At which strain along [110] under uniaxial stress does the density of BaO2 (I4/mmm) come to 5.56 g/cm³, within 0.01 g/cm³? We determine this with r2SCAN in the unnamed code. The available settings are -1.5, 0, +1.5 and +3 %, and no others.

At 0 %, the first run yields 5.65 g/cm³. The current result is too high. It is known that stretching a crystal usually lowers its density. The search accordingly steps to +1.5 %, where the value becomes 5.60 g/cm³. The last two runs, joined by a straight line, point to about +2.7 %. At +3 %, the nearest available setting, the result is 5.56 g/cm³. The value falls within the tolerance, and the search concludes here.